Question: which biaxial strain in the (110) plane gives Ca2AuAs (Heusler) an in-plane stress of 1.25 GPa, within 0.30 GPa? It is answered by runs with PBE in CP2K. The setting must be one of -3, -1.5, +1.5 and +3 %, as no other runs are possible.

The first run, at -1.5 %, gives -1.65 GPa.

The value so far is too low. Since more stretching needs more tensile stress, the next setting is +3 %, which gives 2.50 GPa.

Next comes +1.5 %, the available setting nearest to +1.6 %, where a straight line through the last two runs reaches the target. It gives 1.36 GPa.

This is within the tolerance, so the search ends here.